**Identifying a crystal with a target density among crystals of space group P3m1**

We sought, among 10 crystals of space group P3m1, a crystal with a density of 5.43 g/cm³ to within 0.20 g/cm³. Candidates were calculated one after another with r2SCAN+rVV10 using VASP 6.6.1. The following table gives the known mean atomic mass of each candidate.

| candidate | mean atomic mass (u) |
|---|---|
| SnSeS | 76.58 |
| ReWSe2S2 | 98.69 |
| NbMoSe3S | 76.30 |
| Si4GeSnC4 | 35.17 |
| LiInTe2 | 94.24 |
| MgHfGe2O5 | 47.56 |
| LiGaTe2 | 82.97 |
| LiAlTe2 | 72.28 |
| TaW2Se4S2 | 103.18 |
| WMo3Te7Se | 120.32 |

Earlier results for crystals of space group P3m1 show that those with a higher mean atomic mass mostly have a higher density. This trend was used to guide the choice among the candidates.

The search started with LiGaTe2, whose density comes out as 5.18 g/cm³. With the value below the target, the search moved to LiInTe2, a crystal with a higher mean atomic mass (94.24 u), which gives 5.31 g/cm³. The result lies within the tolerance, and this crystal is therefore the one sought.